Sought: the pressure that gives CdF2 (fluorite) a band gap of 3.01 eV, within 0.03 eV. All runs were made with PBE in the unnamed code. No settings other than -2, -1, 0, 2.1, 4.5, 9, 15 and 30 GPa were considered in the calculations.

A first run is made at 0 GPa. It gives 2.92 eV. This is too low, and the direction cannot be told from one run, so a second run is made at -1 GPa, giving 2.88 eV.

By a linear estimate from the last two runs, the target lies at about 2.2 GPa. The run is made at the nearest available setting, 2.1 GPa, and gives 2.99 eV. The target of 3.01 eV is met at 2.1 GPa, with 2.99 eV, after three runs.